Question: which biaxial strain in the (001) plane brings the volume per atom of HgCdSe2 (P-4m2) to 28.66 Å³, within 0.01 Å³? Method: PBEsol in VASP. No setting other than -1, -0.5, 0, +0.5 and +1 % is open for a run.

The first calculation is done at 0 %. It gives 28.64 Å³. A value that is too low calls for a change of setting. It is known that stretching a crystal usually gives it more volume. This points to +0.5 %. With +0.5 %, the value is 28.69 Å³. The search ends without a match. The target of 28.66 Å³ falls between the results for the neighbouring settings 0 % and +0.5 %. Neither result is within the tolerance. The best is 0 %, with 28.64 Å³. A straight line between them would reach the target at about +0.20 %.